Using MACE and MACE-MPA-0, a series of runs was performed on Si3Sn (P3) to locate the share of Sn replaced by C at which its formation energy equals 0.204 eV/atom within 0.007 eV/atom. Only the following settings can be computed: 0, 33.3, 66.7 and 100 %.

The search begins at 0 %, where the result is 0.086 eV/atom. With the first run at the outermost setting and its value too low, only settings on the opposite side are left to consider. The next run, at 33.3 %, gives 0.163 eV/atom. A straight line through the last two runs reaches the target at about 51 %. The nearest available setting, 66.7 %, gives 0.203 eV/atom. The result is within the tolerance, so no further runs are needed. The search required three runs in total.